This section describes a search for the pressure that brings the lattice parameter a of ZnS (zinc blende) to 5.32 Å, within a tolerance of 0.01 Å. All runs used PBE in Quantum ESPRESSO. The setting can take only the values 0, 1.5, 3 and 6 GPa, and no other values were available for the calculations.

Starting at 0 GPa, we obtain 5.45 Å.

At this point the value is too high. It is known that pressure usually shortens the lattice parameters. Following this, we chose 3 GPa, which gives 5.38 Å.

Fitting a straight line to the last two points gives an estimate of about 5.6 GPa. The next run is at the nearest available setting, 6 GPa, and gives 5.32 Å.

This value is close enough to the target of 5.32 Å, and no further runs are needed.